# Selection of crystals that contain tin by mean nearest-neighbour distance

This entry searches 13 crystals that contain tin for a mean nearest-neighbour distance of 2.28 Å, allowing a deviation of 0.03 Å. Each candidate is calculated separately with PET-OMAD-S in UPET 0.3.1.

Each candidate is listed below with its mean atomic mass, a quantity already known:

```
candidate   structure  mean atomic mass (u)
Sr3SnO          Pm-3m                  79.5
GeSnTe2            Pm                 111.6
CdSnAs2          Aem2                  95.2
Mg3ZnSn2O8       R-3m                  36.0
SnP3             R-3m                  52.9
Hf3SnO8          Amm2                  65.2
SiGe2Sn         P-4m2                  73.0
Si6SnPb           R3m                  61.8
Cu3Sn           P-6m2                  77.3
ZrTiSn2O6      P4/mmm                  47.3
YNbV5Sn6         Cmm2                  88.4
SnPbTeSe          R3m                 133.1
Zn2Sn2SbP3         C2                  72.9
```

The selection is guided by a trend found earlier for crystals that contain tin: those with a higher mean atomic mass tend to have a larger mean nearest-neighbour distance.

SiGe2Sn is calculated first and gives 2.48 Å.

This is too high, so a crystal with a lower mean atomic mass is taken next: SnP3, whose mean atomic mass is 52.9 u. It gives 2.34 Å.

Drawing a straight line through the last two points, one expects the target at a mean atomic mass of roughly 44.3 u. ZrTiSn2O6, with 47.3 u, lies nearest to this and yields 2.13 Å.

The search is concluded with a negative result. According to the results so far and the rule applied, the mean atomic mass of the sought crystal ought to lie in the interval from 47.3 u to 52.9 u. Every untried candidate lies outside it. The closest value recorded is 2.34 Å, for SnP3.